# AlCuTe2 (P3m1): solving for the pressure that yields a given lattice parameter c

Goal of this workflow: a lattice parameter c of 6.79 Å (within 0.01 Å) for AlCuTe2 (P3m1), reached by adjusting the pressure. Each run is an LDA calculation in SIESTA. Only the following settings are available for runs: 0, 2, 4 and 6 GPa.

The first run, at 0 GPa, gives 6.93 Å. We know that pressure usually shortens the lattice parameters. With the current value too high, the workflow steps to 2 GPa and obtains 6.87 Å. The last two results, joined by a straight line, point to about 4.7 GPa. Running at the nearest available setting, 4 GPa, gives 6.81 Å. That moved in the right direction, though not far enough. The next run is at 6 GPa, further on, and gives 6.76 Å. Between 4 GPa and 6 GPa, two adjacent settings, the result crosses 6.79 Å, but neither lands within the tolerance. The nearest result is 6.81 Å, from 4 GPa. Interpolating linearly between them gives an estimate of about 4.8 GPa.

The runs described above are collected below in the order they were made.

| pressure (GPa) | c (Å) |
|---|---|
| 0 | 6.93 |
| 2 | 6.87 |
| 4 | 6.81 |
| 6 | 6.76 |